The aim is to find, among 12 crystals with the Heusler structure, one with a minimum optical phonon frequency of 222.44 cm⁻¹ to within 6.00 cm⁻¹. Each candidate is calculated in turn with PBEsol in VASP. Earlier calculations already provide the volume per atom for every candidate, listed here.

| candidate | volume per atom (Å³) |
|---|---|
| AlCu2Ru | 12.56 |
| ZrNi2Sn | 15.11 |
| SrCdHg2 | 25.07 |
| MnAg2Si | 15.42 |
| LiAl2Pt | 13.75 |
| LiAl2Ni | 12.41 |
| TaNbMo2 | 16.31 |
| ScInPd2 | 17.06 |
| TaMn2Al | 13.02 |
| LiAl2Pd | 13.82 |
| SrCaHg2 | 28.08 |
| MgNi2Ge | 12.41 |

For crystals with the Heusler structure, earlier results link a larger volume per atom to a lower minimum optical phonon frequency in most cases. Candidates are picked with this in mind. Starting with LiAl2Pd, we obtain 198.81 cm⁻¹. Since the value is below the target, we turn to LiAl2Ni, with a smaller volume per atom of 12.41 Å³. It returns 220.16 cm⁻¹. That meets the target of 222.44 cm⁻¹ within the tolerance. The search ends here, after two runs.